### Search over biaxial strain in its plane for a wanted film height in GeSnBi4Se8 (single layer)

Goal: the biaxial strain in its plane at which GeSnBi4Se8 (single layer) has a film height of 10.51 Å, within 0.03 Å. Calculations with PBEsol in GPAW 26.7.0. Runs are possible only at -1.2, 0, +1.2 and +2.4 %.

At 0 % the result is 10.56 Å.

Above target, direction unknown. Second run at +1.2 %: 10.43 Å.

The search ends with no setting in tolerance. The results for the neighbouring settings 0 % and +1.2 % bracket the target of 10.51 Å. 0 % comes closest, at 10.56 Å. Interpolating linearly between them gives about +0.5 %.